Here we search for the biaxial strain in the (0001) plane that brings the minimum direct gap of ScInO3 (R-3) to 3.17 eV within 0.01 eV, using PBEsol in GPAW. We can only run the calculation at the following settings: -1, -0.5, 0, +0.5 and +1 %.

At +1 %, the starting point, the result is 3.00 eV. The first run used a setting at one end of the range, and its value came out too low. That leaves only settings on one side, so the next run uses 0 %, which gives 3.09 eV. Drawing a straight line through the last two points, we expect the target at about -0.89 %. At -1 %, the nearest setting we can use, the result is 3.17 eV. Since this lies within the tolerance, we stop here.